The question is which of 13 films that contain scandium reaches an ionisation energy of 3.2 eV within 0.2 eV. Calculations with PBE in CP2K 2026.2 address one candidate at a time. Geometry relaxation was done separately, with PBEsol.

Band gap from earlier calculations, by candidate:

```
candidate          crystal structure    film  band gap (eV)
ScGaO3(100)                     C2/m   6.3 Å           3.70
CaSc2ZrO6(010)                P2_1/c   7.7 Å           3.69
YSc2In2N5(010)                  Immm   9.3 Å           0.94
Y2ScInN4(11-20)                 R-3m   8.4 Å           0.60
Sc2GaN3(10-10)                 P-3m1   8.1 Å           0.82
Sc4AlInN6(010)                  C2/m   9.4 Å           0.96
ScAlTeC(11-20)                   R3m   7.6 Å           0.67
ScTaO4(110)                   I4_1md   4.8 Å           4.36
YScN2(110)                    P4/mmm   4.7 Å           0.34
Sc2CO(11-20)                   P-6m2   7.5 Å           0.27
ScAl3In2N6(10-10)               P31m  14.8 Å           1.72
ScAlGaN3(11-20)                 P3m1   9.7 Å           1.95
ScAgS2(11-20)                    R3m   7.4 Å           1.70
```

For films that contain scandium, earlier results indicate that band gaps and ionisation energies mostly rise together. Candidates are chosen accordingly.

The search begins with ScAlGaN3(11-20), which gives 4.5 eV. Above target. Sc2GaN3(10-10), whose band gap is smaller at 0.82 eV, gives 4.2 eV. Too high. Next is YScN2(110), with the smaller band gap of 0.34 eV, giving 2.7 eV. The last two results, joined by a straight line, place the target near a band gap of 0.50 eV. Y2ScInN4(11-20), with 0.60 eV, is closest of those left. Result: 3.3 eV. With a target of 3.2 eV, this crystal meets the criterion, and no further crystals are needed.